Here the search runs over 13 crystals that contain hafnium, seeking a density of states near the Fermi level of 0.906 states/eV per atom within 0.020 states/eV per atom. We compute one candidate at a time, with r2SCAN in the unnamed plane-wave code.

The following table collects the volume per atom of the candidates, as found in earlier calculations.

```
candidate   structure  volume per atom (Å³)
Zr2HfC       P6_3/mmc                  18.5
ZrHfN2       P6_3/mmc                  11.9
HfNb2VC4          R3m                  11.0
HfSi2          P6/mmm                  16.2
ZrHfTi2N4        Pmmm                  10.8
HfNbVN3          I4mm                  10.6
HfNbPb2O6      P4/mmm                  13.8
HfTi3N4        I4/mmm                  10.1
Zr3Hf      Cu3Au type                  23.1
Hf2Al          I4/mcm                  20.2
ZrHfAsC          P3m1                  16.2
Hf2TaN           Cmmm                  16.2
HfTi2CN2        P-3m1                  10.5
```

In earlier results for crystals that contain hafnium, candidates with a larger volume per atom have mostly had a higher density of states near the Fermi level, which points the search in a useful direction.

We start with HfNbPb2O6, whose density of states near the Fermi level comes out as 0.381 states/eV per atom. That is too low, so next we take a crystal with a larger volume per atom: Zr2HfC, whose volume per atom is 18.5 Å³. It gives 0.495 states/eV per atom. Since this falls short, we choose a candidate with a larger volume per atom, namely Zr3Hf (23.1 Å³). Its result is 1.397 states/eV per atom. From a straight line through the last two results, the target should lie at a volume per atom of about 20.6 Å³. Among the remaining crystals, Hf2Al is closest with 20.2 Å³. Its result is 0.897 states/eV per atom. This result is within the tolerance of the target value, so the search stops, having needed four runs.